This study seeks the biaxial strain in the (0001) plane that brings the Fermi velocity of NbSeS (R3m) to 2.394 ×10⁵ m/s, within 0.009 ×10⁵ m/s, by means of LDA calculations with Quantum ESPRESSO. Prior to these calculations, all structures had been relaxed using PBE+D3(BJ). Runs could be performed exclusively at -1.6, -0.8, 0, +0.8 and +1.6 %, and no intermediate settings were considered.

The first run, at 0 %, gives 2.319 ×10⁵ m/s. This value is too low, and since a single run does not indicate the direction of change, a second run is made at +1.6 %. It gives 2.214 ×10⁵ m/s. A straight line through the last two runs reaches the target at approximately -1.14 %. The nearest available setting, -0.8 %, gives 2.364 ×10⁵ m/s. The straight line through the preceding two runs meets the target at roughly -1.28 %. At the nearest available setting, -1.6 %, the result is 2.398 ×10⁵ m/s. This falls within the tolerance, and the search is accordingly concluded.